Which of 10 crystals that contain sulfur has a minimum direct gap of 2.2 eV, within 0.1 eV? The minimum direct gap is calculated with TASK in VASP 6.6.1, one candidate at a time. The geometries used here had been relaxed with PBEsol. The candidates and their known mean atomic mass are as follows.

```
candidate      structure  mean atomic mass (u)
AgGaS2             I-42d                    60
GaAuS2             I-42d                    83
LiNbS3              Amm2                    39
NaGaS2             I-42d                    39
Cd5Te2Se2S           R3m                   101
CsNbS3              Amm2                    64
LiAgS       half-Heusler                    49
Sn2PbS3            P-3m1                    90
Zn5Te2Se2S           R3m                    77
KHS               Pmc2_1                    24
```

In earlier results for crystals that contain sulfur, the minimum direct gap is mostly smaller when the mean atomic mass is higher. This relation is used to select the next candidate.

1. The search starts with Zn5Te2Se2S, which gives 1.8 eV.
2. The value lies below the target, so CsNbS3, whose mean atomic mass is lower at 64 u, is calculated next. It gives 2.2 eV.

This matches the target within the tolerance, so this crystal is the one sought.